The task: find the biaxial strain in the (010) plane at which Lu2Si2O7 (C2/m) has a volume per atom of 12.666 Å³, within 0.020 Å³. We use PBEsol in VASP 6.6.1 for each run. The calculations can be done at -1, 0, +1 and +2 %. No other settings are available.

We start at -1 %. The result is 12.447 Å³. With the value too low, we look to what we know: stretching a crystal usually gives it more volume. This points to +1 %, which gives 12.679 Å³. That falls within the tolerance. We are done after two runs. For exactly 12.666 Å³, we would need about +0.89 %, by interpolation between the runs.